## Searching among crystals of space group P2/c for a wanted band gap

Calculations with PBEsol in FLEUR are used to identify which of 11 crystals of space group P2/c reaches a band gap of 3.5 eV, within 0.1 eV, by taking the candidates one at a time. Before these calculations, the crystal structures had been relaxed with a different method, namely r2SCAN. Each candidate's mean atomic mass, known beforehand, appears in the table that follows.

```
candidate  mean atomic mass (u)
AgAuTe4                     136
NbInO4                       45
LuTaO4                       70
Sc3InN4                      38
TaNbAs4                      96
MnWO4                        50
NbGaO4                       38
Hf2N2O                       80
ZnWO4                        52
NaAuTe4                     122
ScNbO4                       34
```

In earlier results for crystals of space group P2/c, a higher mean atomic mass has mostly been accompanied by a smaller band gap. We use this trend to decide which of the candidates to examine.

The search begins with TaNbAs4, which yields 0.0 eV. The result falls short of the target. We therefore choose ScNbO4, with its lower mean atomic mass of 34 u, and the calculation gives 3.5 eV. This is within the tolerance around the target of 3.5 eV, so the crystal sought has been found.